The aim here is to find the shear strain between [0001] and [11-20] for which NiPt (R-3m) has a mean nearest-neighbour distance of 2.5988 Å, to within 0.0030 Å. Calculations were carried out with VASP 6.6.1 at the PBE level. Runs are available at 0, +1.5, +3 and +4.5 % and at no other settings.

A calculation at 0 % gives a value of 2.6410 Å. Since the first run was made at an extreme setting and the value obtained was too high, the remaining settings all lie on one side. Of these, +3 % is the next, and it gives 2.6084 Å.

A straight line through the last two runs reaches the target at about +3.9 %. The nearest available setting is +4.5 %, which gives 2.5921 Å. Settings +3 % and +4.5 % are adjacent among those available, and the target of 2.5988 Å lies between their results, yet neither result falls within the tolerance. The closer of the two is +4.5 %, with 2.5921 Å. A linear interpolation between the two results reaches the target at about +3.9 %.